# Tuning of the mean nearest-neighbour distance of RbHf2AlO6 (P4/mmm) by share of O replaced by S

The share of O replaced by S at which the mean nearest-neighbour distance of RbHf2AlO6 (P4/mmm) reaches 2.5237 Å within 0.0200 Å is sought. It is determined by PBE calculations with VASP. Results can be obtained at 0, 16.7, 66.7, 83.3 and 100 % and at no intermediate or additional settings.

At 66.7 %, a value of 2.2616 Å is obtained. Too low. A second run at 16.7 % is needed to establish the direction and gives 2.1096 Å. The step was in the wrong direction. At 83.3 %, on the opposite side, 2.3129 Å is obtained. Not far enough yet. The next run is made further on, at 100 %, and gives 2.5160 Å. With this, 2.5237 Å is matched within the tolerance after four runs, and the search is closed.

All runs described above are listed below in the order in which they were made.

```
share replaced (%)  mean nearest-neighbour distance (Å)
66.7                                             2.2616
16.7                                             2.1096
83.3                                             2.3129
100                                              2.5160
```